Search for the pressure that gives AlN (wurtzite) a target band gap

For AlN (wurtzite), the pressure is varied until the band gap equals 4.20 eV within 0.02 eV. All runs use PBEsol in VASP. Runs are restricted to the settings 0, 2.5, 5 and 10 GPa.

First, 0 GPa is tried, giving 4.11 eV.

An extreme setting was used first and produced a result below the target. Only one side of the range is left to search. 2.5 GPa gave 4.21 eV.

This result lies within the tolerance, so no further runs are needed. Total: two runs.

For exactly 4.20 eV, interpolation gives about 2.25 GPa.